# Selection by volume per atom among crystals of space group I4/m

The volume per atom of 12 crystals of space group I4/m is computed candidate by candidate at the SevenNet-0 level in SevenNet until a value of 12.2 Å³ within 0.1 Å³ is obtained.

Known values of the mean atomic mass are given for all candidates in the following table.

| candidate | mean atomic mass (u) |
|---|---|
| La2AlRuO6 | 50.19 |
| Ca2TiSnO6 | 34.27 |
| Na4TaO4 | 37.43 |
| FeNi2Pt12 | 167.61 |
| CuPb2TeO6 | 70.15 |
| Sr2HfRuO6 | 55.08 |
| Pt4Ir | 194.51 |
| Ca2ZrRuO6 | 36.84 |
| Sr2MnSnO6 | 44.49 |
| RuSnPb2O6 | 73.02 |
| Sr2TaSbO6 | 57.39 |
| Sr2CoReO6 | 51.64 |

For crystals of space group I4/m, it is known from earlier results that the volume per atom is mostly larger where the mean atomic mass is higher. This relation is applied when candidates are chosen. A value of 12.7 Å³ is obtained for Sr2CoReO6, the first candidate. The result lies above the target, and the next candidate is therefore Ca2ZrRuO6, whose mean atomic mass is lower at 36.84 u. A value of 12.7 Å³ is obtained. As the result is too high, Ca2TiSnO6 is calculated next, its mean atomic mass of 34.27 u being lower. It yields 12.2 Å³. This crystal is therefore the one sought, and the search was ended after three runs.